Which biaxial strain in the (0001) plane brings the in-plane stress of TiSe2 (CdI2 type) to a set value?

At which biaxial strain in the (0001) plane does the in-plane stress of TiSe2 (CdI2 type) reach -2.24 GPa, within 0.20 GPa? You answer this with LDA calculations in SIESTA. For this task, you pick your runs from -1.6, -0.8, +0.8 and +1.6 % and from nothing else.

At +0.8 %, the first calculation yields 1.16 GPa. So far the result is too high. We know that more stretching needs more tensile stress. This tells us which side to search, and the next run uses -0.8 %, which gives -1.14 GPa. A straight line through the last two runs reaches the target at about -1.57 %. The nearest available setting is -1.6 %, which gives -2.37 GPa. This lies within the tolerance, so the search stops.